Finding a crystal with a chosen mean nearest-neighbour distance among crystals of space group Pnma

Goal: a mean nearest-neighbour distance of 3.0008 Å, within 0.0300 Å, among 10 crystals of space group Pnma. Method: PBEsol in VASP, applied to one candidate after another. The table gives the known mean atomic mass of each candidate:

| candidate | mean atomic mass (u) |
|---|---|
| BiF3 | 66.49 |
| Ba2CdO3 | 72.51 |
| TiRuSi | 59.01 |
| SrCO3 | 29.53 |
| Ca3Au | 79.30 |
| ZrMoSi | 71.75 |
| Co3C | 47.20 |
| MoO3 | 35.99 |
| Co2NiB | 46.84 |
| NaSbO3 | 38.55 |

We know something from earlier results. In crystals of space group Pnma, the mean nearest-neighbour distance is mostly larger when the mean atomic mass is higher. The search uses this.

First candidate: SrCO3, with a mean nearest-neighbour distance of 1.5461 Å. Too low. The next choice is Ca3Au, whose mean atomic mass is higher, at 79.30 u. Its result is 2.9838 Å. This crystal is the one sought. The search took two runs.